At which pressure does ZrTiSi2 (Pmmm) have a volume per atom of 15.006 Å³? A deviation of up to 0.070 Å³ is accepted. The search uses PBE calculations run in VASP. Runs are possible only at the following settings: 0, 3, 6, 9 and 12 GPa.

The first run is made at 0 GPa. It gives 16.388 Å³. The last result was too high. It follows from physics that pressure lowers the volume per atom. The search accordingly proceeds to 6 GPa. The run gives 15.605 Å³. The last two results define a straight line. It meets the target near 10.6 GPa. The next run is at 12 GPa, the nearest available setting, and gives 15.005 Å³. The setting 12 GPa gives 15.005 Å³. The target is met after three runs.

Every run described above appears in the next table. The order matches the order of the calculations.

| pressure (GPa) | volume per atom (Å³) |
|---|---|
| 0 | 16.388 |
| 6 | 15.605 |
| 12 | 15.005 |